## Tuning the bulk modulus of Cd4Te3Se (Amm2) through the share of Te replaced by S

The task is to find the share of Te replaced by S at which Cd4Te3Se (Amm2) has a bulk modulus of 43 GPa. A deviation of 1 GPa is allowed. Each run uses PET-OMAD-S in UPET 0.3.1. Settings in between cannot be run. The allowed settings are 0, 33.3, 66.7 and 100 %.

We start at 33.3 %. The result is 46 GPa. We are above the target. With one run, the trend is unknown. The next run is at 0 % and gives 43 GPa. The target of 43 GPa is met at 0 %, with 43 GPa. In total we made two runs.